Calculations with r2SCAN, run in VASP 6.6.1, are used to find the volume per atom at which As (diamond) has a pressure of −1.8 GPa to within 0.4 GPa. No settings other than 25.691, 26.262, 26.808, 27.926, 29.042 and 30.159 Å³ are available for calculation.

At 27.926 Å³, the first result is 0.0 GPa.

With the result too high and given that a smaller volume means a higher pressure, the search moves to 29.042 Å³: −2.0 GPa. That is close enough to −1.8 GPa, and the search finishes here.